### Locating the pressure at which BN (wurtzite) reaches a target elastic constant C11

Search over pressure for BN (wurtzite). Goal: elastic constant C11 1003.46 GPa ± 5.00 GPa. Each run uses PBEsol in VASP 6.6.1. The available settings are limited to 0, 4, 8 and 16 GPa.

The search begins at 0 GPa, with a result of 951.05 GPa.

The first run used the setting at one end of the range, and its value came out too low. That leaves only the settings on one side, so 8 GPa is tried next. It gives 1000.62 GPa.

The run at 8 GPa meets the target of 1003.46 GPa with 1000.62 GPa, after two runs.